This page records a search among 10 crystals of space group Pmm2 for a transverse speed of sound of 2.351 km/s (tolerance 0.100 km/s). Calculations were done one by one with PBEsol in VASP.

The mean nearest-neighbour distance of each candidate is already known from earlier calculations, and I list it in the table below.

| candidate | mean nearest-neighbour distance (Å) |
|---|---|
| InBAsP | 2.178 |
| TaMoN2 | 2.186 |
| RbCeSeO | 2.545 |
| Al3InSb2As2 | 2.559 |
| YAgSO | 2.287 |
| CdSnTeSe | 2.821 |
| CrMoN2 | 2.076 |
| Al4BiSb3 | 2.680 |
| Zn3CdO4 | 1.999 |
| Sc3Al2InN6 | 2.126 |

The choice follows a trend seen earlier among crystals of space group Pmm2, where a larger mean nearest-neighbour distance mostly goes with a lower transverse speed of sound. I started with CdSnTeSe, which gives 1.754 km/s. To bring the value up I chose Al4BiSb3, with a smaller mean nearest-neighbour distance (2.680 Å). It gives 2.407 km/s. That matches the target of 2.351 km/s within the tolerance, so this crystal is the one, found after two runs.